**The biaxial strain in the (100) plane at which ZrHf2TiN4 (P2/m) has the wanted strain normal to the plane**

Which biaxial strain in the (100) plane puts the strain normal to the plane of ZrHf2TiN4 (P2/m) at 1.0 %, within 0.2 %? Calculations with MACE-MPA-0 in MACE 0.3.16 settle it. Runs are only available at -2, -1, +1 and +2 %.

At +1 % the result is -0.9 %. Since a crystal that is stretched in a plane usually gets thinner across it and the value so far is too low, -2 % is the next setting to try. It gives 1.8 %.

A straight line through the last two runs reaches the target at about -1.1 %. The nearest available setting is -1 %, which gives 0.9 %. That is close enough, so the search stops after three runs.